Among 9 crystals of space group Pmm2 that contain phosphorus, we look for a Young's modulus of 43 GPa within 8 GPa, computing each candidate with PET-OMat-S in UPET.

Before the search starts, we list the formation energy of each candidate from earlier calculations.

| candidate | formation energy (eV/atom) |
|---|---|
| In3SbP2 | -0.154 |
| VRe3P4 | -0.391 |
| Ga3InSbP3 | -0.258 |
| AlBSbP | 0.093 |
| AlGaInP3 | -0.409 |
| AlGaPN | -0.510 |
| GaIn3SbP3 | -0.186 |
| TaNbAsP | -0.767 |
| GaInBiP | -0.049 |

Among crystals of space group Pmm2 that contain phosphorus, a higher formation energy has mostly gone together with a lower Young's modulus in earlier results, and the search makes use of this. We start with In3SbP2. The calculation gives 66 GPa. This is too high, so we take a crystal with a higher formation energy next: GaInBiP, whose formation energy is -0.049 eV/atom. It gives 42 GPa. The value meets the target of 43 GPa within the tolerance, so this crystal is the one we want.